# A wanted maximum atomic spin moment for La2NiO4 (I4/mmm): finding the right strain along [001] under uniaxial stress

The task is to find the strain along [001] under uniaxial stress at which La2NiO4 (I4/mmm) has a maximum atomic spin moment of 0.267 μB, within 0.008 μB. For this, calculations are made with PBEsol in Quantum ESPRESSO. It should be kept in mind that runs are possible at 0, +1.5, +3 and +4.5 % and at no other settings.

The search is started at +1.5 %, where 0.310 μB is obtained. The result is too high, but with only one run it is not known which way the setting should be changed. A second run is therefore made at +4.5 %, and 0.171 μB is obtained. A straight line through the last two runs reaches the target at about +2.4 %. The nearest setting available is +3 %, where 0.264 μB is obtained. The target is therefore met within the tolerance, and the search ends here after three runs.